A search of crystals that contain magnesium for a given maximum zone-centre phonon frequency without LO shift

Calculations with SevenNet-0 in SevenNet are used to search 9 crystals that contain magnesium for one with a maximum zone-centre phonon frequency without LO shift of 916.81 cm⁻¹, within 20.00 cm⁻¹. Only one candidate is calculated at a time. The table below lists the bulk modulus of the candidates, taken from earlier calculations.

| candidate | structure | bulk modulus (GPa) |
|---|---|---|
| Mg3Zn2CdO6 | Pm | 113.1 |
| Mg3Bi2 | Pn-3m | 23.7 |
| Mg2Cu3O5 | R3m | 114.9 |
| MgZn4Hg3S8 | Pm | 56.1 |
| MgHfO3 | R-3 | 145.8 |
| MgZn3Se4 | P3m1 | 53.6 |
| Mg2HfTiO6 | P4/mmm | 183.6 |
| MgScB4 | Pmmm | 136.5 |
| MgMnS2 | R3m | 53.2 |

Earlier results for crystals that contain magnesium show a tendency for a higher bulk modulus to go with a higher maximum zone-centre phonon frequency without LO shift, and this tendency guides the search.

MgZn3Se4 is calculated first. The result is 280.40 cm⁻¹. This is too low, so a crystal with a higher bulk modulus is taken next: Mg2HfTiO6, whose bulk modulus is 183.6 GPa. It gives 919.88 cm⁻¹. For Mg2HfTiO6, a value of 919.88 cm⁻¹ is found, which meets the target. The search is therefore complete after two runs.